The question here is at which share of Hf replaced by Zr the band gap of HfO2 (P2_1/c) reaches 3.902 eV, within 0.040 eV, and we answer it with RPBE calculations in GPAW. The starting point is a set of structures relaxed with PBEsol, a different method from the one behind these results. We're limited here, because the only settings available for a run are 0, 25, 50, 75 and 100 %.

The first run is at 100 %, and it comes out at 3.507 eV.

An extreme setting was tried first, and its value is too low. The search therefore moves to the remaining side, starting with 50 %, which yields 3.708 eV.

From the last two runs, a straight line suggests about 2 %. So 0 % is next, being the nearest we have, and it comes out at 3.987 eV.

Following a straight line through the last two results lands us near 15 %. Running at the closest setting, 25 %, we get 3.794 eV.

Neither neighbouring setting does the job. The result for 0 % and the one for 25 % bracket the target of 3.902 eV, but both are outside the tolerance, so the search stops without a match. The nearer one is 0 %, at 3.987 eV, and interpolating linearly between them puts the target at about 11 %.

Below, the runs we just went through are gathered into a single table, kept in the order they were done.

| share replaced (%) | band gap (eV) |
|---|---|
| 100 | 3.507 |
| 50 | 3.708 |
| 0 | 3.987 |
| 25 | 3.794 |